Which of 11 crystals of space group C2/m that contain oxygen has a Debye temperature of 462 K, within 30 K? The Debye temperature is calculated with SevenNet-0 in SevenNet for one candidate at a time. For each candidate, earlier calculations give the volume per atom shown in the table.

| candidate | volume per atom (Å³) |
|---|---|
| Al2Ga2SiO8 | 10.22 |
| Hf2NbGeO8 | 10.88 |
| Cs2AgAuO2 | 31.85 |
| Al4GeO8 | 10.20 |
| BaSrO4 | 20.00 |
| Al4SnO8 | 10.88 |
| Ti2SiGeO8 | 9.78 |
| In3Ag5O4 | 19.58 |
| Na3LiH8Cl4O4 | 13.71 |
| Sr2ZrNbO6 | 13.97 |
| Al4SiO8 | 9.80 |

Earlier results for crystals of space group C2/m that contain oxygen show that those with a larger volume per atom mostly have a lower Debye temperature, which guides the choice among these candidates. First comes Al4SnO8, with a Debye temperature of 642 K. With the result above the target, Sr2ZrNbO6 is chosen for its larger volume per atom of 13.97 Å³. It gives 448 K. The crystal thus meets the target within the tolerance, and the search ended.